A transverse speed of sound of 1.685 km/s, within 0.050 km/s, is sought among 8 crystals of space group P6_3/mmc that contain arsenic. For this purpose, the candidates are calculated individually with VASP 6.6.1 at the PBE level.

The mean nearest-neighbour distance of each candidate, known from earlier calculations, is listed in the following table.

```
candidate  mean nearest-neighbour distance (Å)
Na3As                                    2.963
NaCuAs                                   2.635
TiAs                                     2.568
LiBeAs                                   2.419
NaMgAs                                   2.824
NaBeAs                                   2.529
Li3As                                    2.548
K3As                                     3.400
```

For crystals of space group P6_3/mmc that contain arsenic, a larger mean nearest-neighbour distance has been found in earlier results to go mostly with a lower transverse speed of sound, and the selection was guided accordingly.

The first candidate is Na3As, for which a transverse speed of sound of 2.393 km/s is obtained. With the result above the target, K3As is selected next for its larger mean nearest-neighbour distance of 3.400 Å. This yields 1.688 km/s. For K3As, the calculated 1.688 km/s meets the target of 1.685 km/s, so no further candidates are calculated.